**A search among crystals of four elements for a wanted minimum direct gap**

The question is this. Which of 17 crystals of four elements has a minimum direct gap of 3.7 eV, within 0.1 eV? The minimum direct gap is calculated for one candidate at a time, with HSEsol in VASP. Before these calculations, all structures were relaxed with PBE.

Below, the candidates appear with their known mean atomic mass.

```
candidate   structure  mean atomic mass (u)
Ba3HfTi2O9       P4mm                  55.3
Na2SnI3Br3       Fmm2                  87.2
TiSiN2O            Cc                  24.0
Ba2ScNbO6       Fm-3m                  50.9
SrTiAl2O6         R32                  28.5
LaScB2O6          R-3                  30.1
Ba3Ti2SnO9         Cm                  51.4
Sn2Pb3SeS4         Cm                 106.6
Li2BiSbO6        P4/m                  44.1
SrTiAl2O6        Imm2                  28.5
Cu3TeS3Cl         R3m                  56.2
K4PbTeC           R3m                  71.9
Zn2Hg2SeS3       P3m1                  88.4
ScAlIn2N4        P3m1                  44.7
ZnCdSeS          Pmm2                  72.2
AlGa2SbP2        P3m1                  58.4
Au2BiAsO8          C2                  67.2
```

Among crystals of four elements, a higher mean atomic mass mostly goes with a smaller minimum direct gap. We use this to guide the search. We begin with AlGa2SbP2. The result is 0.3 eV. Too low. We move to a lower mean atomic mass and select TiSiN2O, with 24.0 u. There the value is 3.7 eV. With this result the target is met. The search ends here.